Using Quantum ESPRESSO with PBEsol, we search for the biaxial strain in the (010) plane at which the density of Ba2SrTi3O9 (Amm2) equals 5.79 g/cm³ within 0.02 g/cm³. Calculations can only be run at the following settings: -4.5, -3, -1.5 and 0 %.

Starting at -1.5 %, we obtain 5.91 g/cm³. At this stage the value is too high. We know that stretching a crystal usually lowers its density, so we move to 0 % and obtain 5.78 g/cm³. That is within the tolerance, so the search finishes after two runs. For exactly 5.79 g/cm³, interpolation between the runs gives about -0.12 %.